Which of 11 crystals that contain molybdenum reaches a mean nearest-neighbour distance of 1.8592 Å within 0.0300 Å? I address this with PBEsol calculations in ABINIT, one candidate after another. For guidance, the table below gives the known mean atomic mass of each candidate.

```
candidate         mean atomic mass (u)
HfMoN2 (P-6m2)                      76
PtMo3 (Pm-3n)                      121
RuW2MoC4 (Pmm2)                     77
HfGa2MoO8 (Cm)                      45
Li2HfMoO6 (R3)                      38
V3Mo5 (Im-3m)                       79
BaCaWMoO8 (I-4)                     49
Ag3Ru3Mo2 (Amm2)                   102
MoAs (NiAs type)                    85
TaMoN2 (P-6m2)                      76
WMo (CsCl type)                    140
```

In earlier results for crystals that contain molybdenum, candidates with a higher mean atomic mass mostly showed a larger mean nearest-neighbour distance. I choose the next candidate accordingly.

For the first candidate, MoAs, the calculation gives 2.5375 Å. Too high. A crystal with a lower mean atomic mass comes next, namely HfGa2MoO8 at 45 u, which gives 1.8683 Å. I therefore take this crystal as the one I was looking for, since its result meets the target within the tolerance. In total I made two runs.